Which of 8 crystals of space group Cmmm that contain oxygen gives a minimum direct gap of 2.66 eV? We accept results within 0.07 eV. Calculations use rSCAN in GPAW 26.7.0, one candidate at a time. Structure relaxation was done separately, with PBEsol. The table below gives the known mean atomic mass of each candidate.

```
candidate	mean atomic mass (u)
ZrHfO4	55.6
HfSiO4	45.1
SiGeO4	27.5
ZrSiO4	30.6
HfSnO4	60.2
SnSiO4	35.1
TiSiO4	23.3
HfTiO4	48.4
```

The choice is guided by earlier results for crystals of space group Cmmm that contain oxygen. They show that a higher mean atomic mass mostly comes with a larger minimum direct gap.

We start with ZrSiO4. The result is 1.99 eV. This is too low. So we pick a crystal with a higher mean atomic mass: HfSiO4, at 45.1 u. It gives 2.49 eV. A linear estimate from the last two points suggests a mean atomic mass near 50.0 u. The closest remaining crystal is HfTiO4, at 48.4 u. The result is 2.64 eV. The result is close enough to the target. So this crystal is the one we wanted.